At what strain along [0001] under uniaxial stress does the mean nearest-neighbour distance of MgZnO2 (R-3m) reach 2.1032 Å, within 0.0007 Å? Calculations with r2SCAN in the unnamed code were used to find out. Calculations are available only at the following settings: -2, -1, 0, +1 and +2 %.

At 0 %, the starting point, the result is 2.1106 Å. The value so far is too high. Since stretching a crystal usually moves its atoms apart, the next setting to try is -1 %, which gives 2.1070 Å. A straight-line estimate through the last two runs lands at about -2.1 %. Since -2 % is the nearest available setting, that was run next, giving 2.1036 Å. The search is finished: the result lies within the tolerance, reached in three runs.

The following table gathers the runs described above, listed in the sequence in which they were made.

| strain (%) | mean nearest-neighbour distance (Å) |
|---|---|
| 0 | 2.1106 |
| -1 | 2.1070 |
| -2 | 2.1036 |